## Picking from crystals of space group P3m1 by elastic constant C44

11 crystals of space group P3m1. Looking for an elastic constant C44 of 154.9 GPa (within 6.0 GPa). One calculation per candidate, PET-OMAD-S in UPET 0.3.1.

Earlier calculations give the mean nearest-neighbour distance of each candidate. They are listed below.

```
candidate     mean nearest-neighbour distance (Å)
ZrTa3Al2C2                                  2.348
Zn5CdTe6                                    2.646
GaInAsP3                                    2.409
MgZnBeTe3                                   2.556
Ga2InAs3                                    2.481
Zr3Hf2VN6                                   2.211
CuAgPdSb                                    2.648
TaV5CN5                                     2.039
Mg2Cd4Te3Se3                                2.673
Pb3TeSeS                                    3.037
Mg2AsI                                      2.609
```

For crystals of space group P3m1, a larger mean nearest-neighbour distance mostly goes with a lower elastic constant C44. That is from earlier results. We use it to pick the next candidate.

Mg2AsI first. Result: 4.9 GPa.

Too low a result points to a smaller mean nearest-neighbour distance, and TaV5CN5, at 2.039 Å, is calculated next, yielding 182.9 GPa.

Linear estimate for mean nearest-neighbour distance: 2.129 Å. Zr3Hf2VN6 is closest among those left, with 2.211 Å. Value 111.9 GPa.

End of search. Going by the results and the rule used, the mean nearest-neighbour distance we want is between 2.039 Å and 2.211 Å. No candidate left to try is in that window. Nearest so far: TaV5CN5 (182.9 GPa).